Task: find the biaxial strain in the (11-20) plane at which the maximum zone-centre phonon frequency without LO shift of Os (hcp) reaches 185 cm⁻¹, within 1 cm⁻¹. Calculations use SevenNet-l3i5 in SevenNet 0.13.0. Runs can only be made at the following settings: 0, +1, +2 and +3 %.

At 0 %, the first calculation yields 193 cm⁻¹. With +2 %, the next run gives 177 cm⁻¹. This follows from the first run, which used the outermost setting and returned a value that was too high, so only one side of the range was left to search.

By a linear estimate the target lies at about +1.0 %. The nearest setting, +1 %, is run next and gives 185 cm⁻¹. The search ends here, since the result is close enough to the target. Total: three runs.